**Search over biaxial strain in the (10-10) plane for a given strain normal to the plane in AlAgS2 (P3m1)**

HSE06 calculations in the unnamed plane-wave code are used to find at which biaxial strain in the (10-10) plane the strain normal to the plane of AlAgS2 (P3m1) equals 0.793 %, within 0.080 %. Calculations can be carried out only at the following settings: -1, -0.5, +0.5 and +1 %.

A first run at -0.5 % yields 0.390 %. Because a crystal that is stretched in a plane usually gets thinner across it, a value that is too low indicates which side to search next. The choice is -1 %, giving 0.813 %. This meets the target of 0.793 % within the tolerance, and no further runs are needed after two runs.